The aim is the pressure at which C (P6_3/mmc) has a lattice parameter c of 4.1459 Å, to within 0.0010 Å. Calculations use PBEsol in GPAW 26.7.0. Runs are restricted to 0, 2, 4, 6 and 8 GPa, and the search is confined to these settings.

At 0 GPa, the first calculation gives 4.1577 Å.

It is known that pressure usually shortens the lattice parameters. Because the current value is too high, the next run used 2 GPa and obtained 4.1518 Å.

Drawing a straight line through the last two results puts the target near 4.0 GPa. The run at 4 GPa, the nearest setting, gives 4.1459 Å.

This is within the tolerance. The search is complete after three runs.